# Hunting for a particular maximum zone-centre phonon frequency without LO shift among crystals that contain barium

We look for a crystal with a maximum zone-centre phonon frequency without LO shift of 727.80 cm⁻¹, within 20.00 cm⁻¹, among 11 crystals that contain barium, calculating one candidate after another with PET-OMat-S in UPET. For each candidate, the bulk modulus has already been calculated. Those values are as follows.

| candidate | structure | bulk modulus (GPa) |
|---|---|---|
| Ba2MnMoO6 | Fm-3m | 117 |
| Ba4Y2ScGaSe10 | Cm | 30 |
| Ba3SeS2 | P-3m1 | 39 |
| BaZrPI | R3m | 41 |
| BaSrSi4 | P-3m1 | 52 |
| Ba2CeCrS6 | P4/mmm | 52 |
| BaSrMg4Sb4 | P2/m | 37 |
| BaEuNi4P4 | C2/m | 72 |
| BaCaMg4Bi4 | P2/m | 32 |
| BaB6 | Pm-3m | 127 |
| BaHfSb2 | I4/mmm | 40 |

Among crystals that contain barium, a higher bulk modulus has usually gone hand in hand with a higher maximum zone-centre phonon frequency without LO shift. That pattern steers the search.

Beginning with BaEuNi4P4, we obtain a maximum zone-centre phonon frequency without LO shift of 340.36 cm⁻¹. The last result is too low. Going to a higher bulk modulus means Ba2MnMoO6, with 117 GPa, and its result is 725.38 cm⁻¹. That settles it: this is the crystal that meets the target of 727.80 cm⁻¹.